Screening crystals of three elements by minimum direct gap

We want a crystal with a minimum direct gap of 3.2 eV, within 0.2 eV, from a list of 9 crystals of three elements. Method: LAK, program: VASP 6.6.1, one candidate per run. The structures used here were relaxed with PBEsol first. The candidates with their known mean atomic mass:

<table>
<tr><th>candidate</th><th>structure</th><th>mean atomic mass (u)</th></tr>
<tr><td>Mg2SeS</td><td>P6_3mc</td><td>40</td></tr>
<tr><td>Mg3ZnF8</td><td>C2/m</td><td>24</td></tr>
<tr><td>AlGa5As6</td><td>Pmm2</td><td>69</td></tr>
<tr><td>Na2MgSe2</td><td>Ibam</td><td>46</td></tr>
<tr><td>CdPbSe2</td><td>P-4m2</td><td>119</td></tr>
<tr><td>YAlO3</td><td>R-3c</td><td>33</td></tr>
<tr><td>GaIn2P3</td><td>Cm</td><td>65</td></tr>
<tr><td>In8AsP7</td><td>Fmm2</td><td>76</td></tr>
<tr><td>Al3Sb2P</td><td>I-4m2</td><td>59</td></tr>
</table>

In earlier results for crystals of three elements, those with a higher mean atomic mass mostly showed a smaller minimum direct gap. So we lean on the mean atomic mass when choosing.

Starting with Al3Sb2P: 1.4 eV.

That falls short. Trying a lower mean atomic mass with YAlO3 (33 u) gives 5.9 eV.

The linear estimate points to a mean atomic mass of about 49 u. Closest among the rest is Na2MgSe2, with 46 u. Result: 3.2 eV.

This is the crystal we were looking for, found after three runs.